Question: which of 14 crystals of space group R-3m has a density of 8.3 g/cm³, within 0.4 g/cm³? Density was calculated one candidate at a time with PET-OMAD-S in UPET. Candidates with their known mean atomic mass:

| candidate | mean atomic mass (u) |
|---|---|
| Cs4GeSnCl12 | 63.8 |
| Y2PN | 55.7 |
| VMoC2 | 42.7 |
| LaAgO2 | 69.7 |
| Hf5N4 | 105.4 |
| YTaS2 | 83.5 |
| K4CdAs2 | 59.8 |
| VMo2B6 | 34.2 |
| In4BSb4As | 103.2 |
| ReMo | 141.1 |
| Mg3ZnSe4 | 56.8 |
| K4PI | 52.4 |
| Sc2Al3Ga | 40.1 |
| TlBiTe2 | 167.1 |

For crystals of space group R-3m, previous results show a trend: higher mean atomic mass, mostly higher density. The choice of candidates follows it.

I started with Hf5N4. Result: 13.9 g/cm³. The result is too high. K4PI, whose mean atomic mass is 52.4 u and so lower, gives 2.0 g/cm³. From a straight-line estimate the target should lie at a mean atomic mass of about 80.5 u. Next is YTaS2 (83.5 u), giving 7.9 g/cm³. That is close enough to 8.3 g/cm³ to be within the tolerance, so this crystal is the one sought.